# Films with (11-20) faces: picking one by its surface energy

We search 13 films with (11-20) faces for a surface energy of 2.1 J/m², within 0.1 J/m², calculating one candidate at a time with PET-OMAD-S in UPET 0.3.1. The table below collects the mean nearest-neighbour distance of each candidate, as earlier calculations give it.

\begin{tabular}{lrrr}
\hline
candidate & crystal structure & film & mean nearest-neighbour distance (Å) \\
\hline
MoP(11-20) & WC type & 4.9 Å & 2.386 \\
Ge3C(11-20) & P3m1 & 5.3 Å & 2.072 \\
Ca2TeSe(11-20) & R-3m & 6.5 Å & 2.949 \\
AlBN2(11-20) & P3m1 & 7.1 Å & 1.592 \\
TaInSe2(11-20) & P-6m2 & 6.8 Å & 2.613 \\
CdHgTeS(11-20) & P3m1 & 6.5 Å & 2.561 \\
NbN(11-20) & WC type & 5.9 Å & 2.096 \\
ScTlS2(11-20) & P6\_3/mmc & 5.7 Å & 2.580 \\
MoSiC2(11-20) & R3m & 6.2 Å & 1.870 \\
GaInBi2(11-20) & P3m1 & 4.7 Å & 2.745 \\
Si2Ge5C(11-20) & P3m1 & 7.5 Å & 2.208 \\
TiTaCN(11-20) & R3m & 7.7 Å & 2.067 \\
ZrTiGe2(11-20) & R-3m & 7.6 Å & 2.552 \\
\hline
\end{tabular}

Earlier results for films with (11-20) faces show that those with a larger mean nearest-neighbour distance mostly have a lower surface energy. We use that to pick which candidate to try.

Our first calculation, for Si2Ge5C(11-20), gives a surface energy of 0.9 J/m². That lands too low. We choose MoSiC2(11-20), which has a smaller mean nearest-neighbour distance of 1.870 Å, and get 2.1 J/m². So this is the crystal we are looking for, and we stop after two runs.